For KMgF3 (cubic perovskite), the question is which pressure yields a volume per atom of 11.46 Å³ within 0.08 Å³. Calculations with PBEsol, carried out in the unnamed code, provide the answer. Calculations are available only at the following settings: -2, -1, 0, 0.3, 0.7, 1.5, 3, 5, 7.5 and 10 GPa.

At −2 GPa, the initial run returns 13.10 Å³. The current value is too high, and the physics offers a clear guide here: pressure lowers the volume per atom. Following this, the search turns to −1 GPa, where the value is 12.90 Å³. From a linear estimate based on the last two runs, the target should lie near 6.20 GPa. A run at the nearest available setting, 5 GPa, gives 11.97 Å³. The last two runs, joined by a straight line, point to roughly 8.29 GPa. At 7.5 GPa, the closest setting available, the value is 11.68 Å³. A straight line through the last two runs reaches the target at about 9.40 GPa. The nearest available setting is 10 GPa, which gives 11.41 Å³. The target is reached at 10 GPa, where the value is 11.41 Å³.